For LiCl (rock salt), the question is which thickness of a film with (110) faces gives a mean nearest-neighbour distance of 2.3650 Å within 0.0080 Å. Each run is a PBEsol calculation in Quantum ESPRESSO 7.5. The answer is limited to the computed settings, which are 3.6, 7.2, 10.7 and 14.3 Å.

Starting at 14.3 Å, the run gives 2.4371 Å. A value above the target at the end of the range leaves only one direction open. The run with 10.7 Å comes next and gives 2.4090 Å.

Continuing in the same direction, the run at 7.2 Å gives 2.3623 Å. This is within the tolerance of the target, and the search ends after three runs.